# Selecting from crystals that contain caesium by band gap

Which of 10 crystals that contain caesium has a band gap of 1.17 eV, to within 0.10 eV? We calculate the band gap with PBE in FLEUR MaX-R8.1, one candidate at a time. Note for reference: the atomic positions and cells were relaxed with PBEsol before these calculations were run.

For each candidate the mean atomic mass is known in advance, as shown in the following table.

```
candidate             structure  mean atomic mass (u)
Cs2Ba2BrCl5                Cmmm                    80
CsRbTeI6                  F-43m                   123
Cs2InAgCl6                Fm-3m                    70
CsTiTlF6                   P3m1                    55
CsNa2CuTe2                 P4mm                    83
CsPbCl3        cubic perovskite                    89
CsHgSb                 P6_3/mmc                   152
Cs2AlInBr2Cl4            I4/mmm                    71
Cs2CdPbF6                 Fm-3m                    70
CsCu2Br3                   Cmcm                    83
```

Earlier results for crystals that contain caesium show that those with a higher mean atomic mass mostly have a smaller band gap. This guides the choice of the next candidate.

We calculate CsTiTlF6 first and obtain 4.11 eV. That is too high, so next we take a crystal with a higher mean atomic mass: CsRbTeI6, whose mean atomic mass is 123 u. It gives 1.18 eV. That matches 1.17 eV within the tolerance, so this crystal is the one sought, found after two runs.